Using UPET 0.3.1 with PET-MAD-S 1.6, I searched for the biaxial strain in the (001) plane at which the density of Li3Ag2F5 (Immm) comes to 5.25 g/cm³, within 0.01 g/cm³. Calculations were possible at -1.6, -0.8, 0, +0.8 and +1.6 %, and at no other settings.

At +1.6 % the result is 5.10 g/cm³. Stretching a crystal usually lowers its density. Given that the value is too low, +0.8 % is the sensible next setting, and it gives 5.15 g/cm³. Drawing a straight line through the last two results puts the target near -0.80 %. I ran the nearest setting, -0.8 %, and got 5.26 g/cm³. That meets the target of 5.25 g/cm³ within the tolerance. The search is finished.